The share of Lu replaced by In is sought at which LuGaO3 (R3) has a lattice parameter a of 5.451 Å, with a tolerance of 0.002 Å. Calculations with SevenNet-l3i5 in SevenNet 0.13.0 decide the question. The set of permitted settings is restricted to 0, 25, 50, 75 and 100 %.

Run 1: at 50 %, result 5.441 Å. Too low. With one point the direction is undetermined, so the next run is at 25 %: 5.450 Å. The result lies within the tolerance, so the search ends here.